**Strain normal to the plane of MnSe (rock salt) versus biaxial strain in the (0001) plane: search for a target value**

The strain normal to the plane of MnSe (rock salt) should reach -0.765 %, within 0.100 %. The biaxial strain in the (0001) plane needed for this is found by PBEsol calculations in Quantum ESPRESSO. Calculations are available only at -1.5, -0.75, +0.75 and +1.5 %.

We start at -1.5 % and obtain 1.369 %.
The current value is too high, and a crystal that is stretched in a plane usually gets thinner across it. The search therefore moves to -0.75 %, which yields 0.650 %.
By linear estimate from the last two runs, the target lies at about +0.73 %. The run at +0.75 %, the nearest setting available, gives -0.762 %.
This satisfies the target within tolerance, and the search ends.

The table lists every run above in the order carried out.

\begin{tabular}{lr}
\hline
strain (\%) & normal strain (\%) \\
\hline
-1.5 & 1.369 \\
-0.75 & 0.650 \\
0.75 & -0.762 \\
\hline
\end{tabular}